Among 9 crystals of space group Pna2_1, which one has a formation energy of -1.225 eV/atom (within 0.050 eV/atom)? We compute candidates singly with PET-OMat-S in UPET. The table below lists the mean nearest-neighbour distance for each candidate, taken from earlier calculations.

```
candidate  mean nearest-neighbour distance (Å)
CdAs2                                    2.520
ZnSnN2                                   2.074
BeSiN2                                   1.755
MgGeAs2                                  2.502
MgGeP2                                   2.391
MgGeN2                                   1.929
MgGeSb2                                  2.718
ZnGeN2                                   1.920
VWC                                      2.045
```

To choose candidates, we use a trend from earlier results: among crystals of space group Pna2_1, a larger mean nearest-neighbour distance mostly comes with a higher formation energy.

The first candidate is MgGeSb2, and its formation energy comes out as -0.057 eV/atom. The value lies above the target, so the next candidate has a smaller mean nearest-neighbour distance: ZnGeN2 at 1.920 Å, giving -0.248 eV/atom. Since the value is too high, we choose BeSiN2, with a smaller mean nearest-neighbour distance of 1.755 Å, and obtain -1.288 eV/atom. The search uses three runs in total. Its results and its guiding rule narrow the mean nearest-neighbour distance down to the range between 1.755 Å and 1.920 Å. The list of untried candidates contains nothing in that range, so we end the search with BeSiN2 as the closest case, at -1.288 eV/atom.